# Search over biaxial strain in the (0001) plane for a chosen density of SrAlGeH (P3m1)

Target: a density of 3.985 g/cm³ for SrAlGeH (P3m1), within 0.010 g/cm³. Calculations with PBE in GPAW search over biaxial strain in the (0001) plane. Only the settings -1, 0, +1 and +2 % are available for runs.

The search starts at 0 % and gets 3.952 g/cm³. So far the result is too low, and stretching a crystal usually lowers its density. The search therefore moves to -1 %: 4.006 g/cm³. No setting meets the target of 3.985 g/cm³. It lies between the results of the neighbouring settings -1 % and 0 %, but neither is within tolerance. The closest is -1 %, at 4.006 g/cm³. A straight line between the two results reaches the target at about -0.6 %.